The task is to find, among 11 crystals of space group I4mm, one with a mean nearest-neighbour distance of 2.755 Å within 0.030 Å. Candidates are calculated one after another using WC in SIESTA.

The table below lists the mean atomic mass of each candidate, which is already known.

| candidate | mean atomic mass (u) |
|---|---|
| Ba3CaCl4F4 | 55.8 |
| TaNb3In2Ge4Sb2 | 101.9 |
| HfWS5 | 74.7 |
| TaNb3Ge4Sn2Sb2 | 102.6 |
| Ni6SbS2 | 59.8 |
| Ti2SnPbO6 | 51.8 |
| Ni4Pd3SiGe4 | 72.7 |
| TaSbO5 | 54.7 |
| BaCa3Cl4F4 | 39.6 |
| ZrTiGe2O6 | 38.0 |
| LaRhGe3 | 91.9 |

To guide the choice, we rely on earlier results for crystals of space group I4mm: where the mean atomic mass is higher, the mean nearest-neighbour distance is mostly larger as well.

1. The first candidate is Ni4Pd3SiGe4, whose mean nearest-neighbour distance comes out at 2.424 Å.
2. To bring the value up, we pick a crystal with a higher mean atomic mass: LaRhGe3, at 91.9 u. This gives 2.590 Å.
3. This is too low, so the next candidate should have a higher mean atomic mass: TaNb3Ge4Sn2Sb2, with 102.6 u. It gives 2.753 Å.

As this falls within the tolerance, the search ends with this crystal, after three runs in total.